**Selection by minimum direct gap within crystals that contain caesium**

Among 8 crystals that contain caesium, a crystal is sought whose minimum direct gap lies within 0.10 eV of 5.13 eV. The minimum direct gap is obtained candidate by candidate from PBEsol calculations in VASP. The geometries were not relaxed in the present calculations. They had been relaxed earlier with r2SCAN. For all candidates the mean atomic mass is available in advance. The values are as follows.

| candidate | structure | mean atomic mass (u) |
|---|---|---|
| CsGeCl3 | R3m | 62 |
| CsMnI3 | P6_3/mmc | 114 |
| Cs3TaO8 | I-42m | 59 |
| Cs2TaAgS4 | Fddd | 85 |
| Cs2RbBiF6 | Fm-3m | 67 |
| CsLiZnF4 | P4/mmm | 40 |
| CsCSN | Pnma | 48 |
| Cs2PdI6 | I4/mmm | 126 |

For crystals that contain caesium, a higher mean atomic mass has mostly been accompanied by a smaller minimum direct gap in earlier results. This relation is used to direct the search. The first candidate is CsMnI3, whose minimum direct gap comes out as 1.78 eV. The result lies below the target. Accordingly, CsCSN was selected, whose mean atomic mass of 48 u is lower. Its calculation yielded 4.32 eV. Because the result is too low, a candidate with a lower mean atomic mass followed, namely CsLiZnF4 with 40 u. The calculated value is 5.11 eV. This crystal is therefore the one sought, and the search is concluded after three runs.